To find which of 13 crystals that contain selenium had a band gap of 1.19 eV (tolerance 0.10 eV), I calculated the band gap candidate by candidate using GPAW with PBEsol+D3. I used structures that had been relaxed beforehand with PBEsol. Here is the mean atomic mass for each candidate, which was known beforehand.

```
candidate     structure  mean atomic mass (u)
MgSe        zinc blende                 51.64
MgCdSe2            P3m1                 73.66
ZnHg3Te3Se       P4/mmm                141.12
Be2TeSe           P-4m2                 56.15
Cd6Te5Se          P-3m1                115.95
Zn3Cd3SeS5         P3m1                 64.39
Zn6TeSe4S          P3m1                 72.32
GaAgSe2           I-42d                 83.88
LiInSe2          Pna2_1                 69.93
GaAgTeSe             Pm                 96.04
Cd3TeSe2         Cmc2_1                103.80
SiSeS                P1                 46.37
Cd3Te2Se           P3m1                111.90
```

I relied on a trend seen in earlier results for crystals that contain selenium: a higher mean atomic mass mostly came with a smaller band gap.

The first candidate was LiInSe2, and its band gap came out as 1.65 eV. That was too high, so I took a crystal with a higher mean atomic mass next: GaAgSe2, with a mean atomic mass of 83.88 u. It gave 0.24 eV. A straight line through the last two results put the target at a mean atomic mass of about 74.48 u. Of the crystals left, MgCdSe2 came nearest (73.66 u), and it gave 1.17 eV. That matched the target of 1.19 eV within the tolerance, which made this crystal the answer.